Finding the biaxial strain in the (001) plane that gives Si3Ge3N8 (Pm) a chosen density

Our question concerns Si3Ge3N8 (Pm): which biaxial strain in the (001) plane yields a density of 4.276 g/cm³ within 0.006 g/cm³? We proceed by running PBEsol calculations in VASP. Calculations are available only at 0, +0.75, +1.5 and +2.25 %, so the answer has to be one of these settings.

The search opens with a run at 0 %, which gives 4.315 g/cm³. At present the result is too high. We know that stretching a crystal usually lowers its density, and this points towards +1.5 %. That setting gives 4.238 g/cm³. Fitting a straight line to the last two runs puts the target at about +0.76 %. We take +0.75 %, as close as we can get, and find 4.276 g/cm³. That is close enough to 4.276 g/cm³, and the search stops after three runs.

The runs described above are listed below in the order in which they were carried out.

```
strain (%)  density (g/cm³)
0                     4.315
1.5                   4.238
0.75                  4.276
```